At which biaxial strain in the (001) plane does SnTe (rock salt) reach a volume per atom of 31.42 Å³, within 0.10 Å³? We answer that by running WC calculations in SIESTA. We can only run it at -2, -1, 0, +1 and +2 %, so those are the settings to pick from.

Starting at −2 %, we get 30.53 Å³.

The value so far is too low, and we know that stretching a crystal usually gives it more volume. That points us to −1 %, which gives 31.15 Å³.

The last step helped but fell short. Going on to 0 %, we get 31.76 Å³.

So the search ends without a match. The settings −1 % and 0 % sit next to each other and bracket 31.42 Å³, yet both miss the tolerance. The best we have is −1 % with 31.15 Å³, and interpolating linearly puts the target at roughly −0.6 %.